# A screen of crystals that contain sulfur by effective hole mass

Which of 11 crystals that contain sulfur reaches an effective hole mass of 0.836 mₑ, to within 0.060 mₑ? Candidates are calculated in turn with r2SCAN+D3(BJ) in the unnamed code. Values of the minimum direct gap, known from earlier calculations, are given for each candidate in the table below.

```
candidate   structure  minimum direct gap (eV)
H8C16S3    P2_12_12_1                     3.06
ScPSe2S2           C2                     1.27
SnSeS            C2/m                     1.40
CS2              Pnma                     3.31
WMoSe2S2        P-6m2                     0.65
Zn4Te2SeS        P3m1                     0.99
ZrSnSe2S2        P3m1                     1.57
Mo3TeSeS4          Cm                     1.50
Bi4Te4SeS        P2/m                     0.58
In4Te2SeS        P3m1                     0.46
MgHg4S5         I-4m2                     0.41
```

Earlier results for crystals that contain sulfur show that those with a larger minimum direct gap mostly have a larger effective hole mass, and this guides the choice of candidates.

First, MgHg4S5 is calculated, giving an effective hole mass of 0.178 mₑ.

The value is too low, which points to a larger minimum direct gap. The next candidate, Zn4Te2SeS at 0.99 eV, gives 0.299 mₑ.

With the result below the target, the search moves to a larger minimum direct gap and takes Mo3TeSeS4 (1.50 eV), which gives 0.912 mₑ.

A straight line through the last two results puts the target at a minimum direct gap of about 1.44 eV. Of the remaining candidates, SnSeS comes nearest with 1.40 eV and gives 0.494 mₑ.

The results so far, read with the rule that directed the search, narrow the minimum direct gap of the wanted crystal to the range from 1.40 eV to 1.50 eV. No candidate not yet computed falls within it, so the search ends here after four runs. The best approach to the target of 0.836 mₑ was 0.912 mₑ, obtained for Mo3TeSeS4.